The mean nearest-neighbour distance of Si4SnC (Cm) depends on the biaxial strain in the (010) plane. Which biaxial strain in the (010) plane gives 2.127 Å, within 0.001 Å? MACE-MPA-0 calculations in MACE 0.3.16 are used to find out. Runs are available only at -2.25, -1.5, -0.75 and 0 %.

Starting at 0 % gives 2.132 Å.

The value so far is too high. Since stretching a crystal usually moves its atoms apart, the next setting is -1.5 %. It gives 2.122 Å.

A straight line through the two latest runs meets the target at about -0.75 %. At -0.75 %, the nearest setting, the run gives 2.127 Å.

This is within the tolerance. The search ends.